### Locating a crystal of required in-plane Young's modulus among sheets that contain selenium

The task is to find, among 10 sheets that contain selenium, one with an in-plane Young's modulus of 67.0 N/m ± 2.0 N/m. The candidates are calculated one after another with PET-OMat-S+D3(BJ) in UPET. For each candidate, the table lists the mean nearest-neighbour distance obtained in earlier calculations.

| candidate | mean nearest-neighbour distance (Å) |
|---|---|
| In6TeSe3S2 | 2.6320 |
| PtSeS | 2.4429 |
| SnSeS | 2.6296 |
| In2SeS | 2.6014 |
| Ga2SeS | 2.4124 |
| WMoSe4 | 2.5329 |
| HfSeS | 2.5852 |
| GeSeS | 2.4780 |
| WSeS | 2.4552 |
| Al6TeSe3S2 | 2.4214 |

For sheets that contain selenium, earlier results suggest that a larger mean nearest-neighbour distance usually comes with a lower in-plane Young's modulus, so the choice follows that trend.

The search begins with PtSeS, and the result is 60.4 N/m.

Since the value falls short of the target, we turn to a crystal with a smaller mean nearest-neighbour distance, Ga2SeS (2.4124 Å). Its result is 72.2 N/m.

A straight line through the last two results puts the target at a mean nearest-neighbour distance of about 2.4258 Å. Of the remaining candidates, Al6TeSe3S2 comes nearest (2.4214 Å) and gives 70.5 N/m.

The search ends here without a result. According to the results so far and the rule that guided the search, the mean nearest-neighbour distance of the wanted crystal should lie in the interval from 2.4214 Å to 2.4429 Å. No untried candidate has a mean nearest-neighbour distance in that interval. The closest value, 70.5 N/m, belongs to Al6TeSe3S2.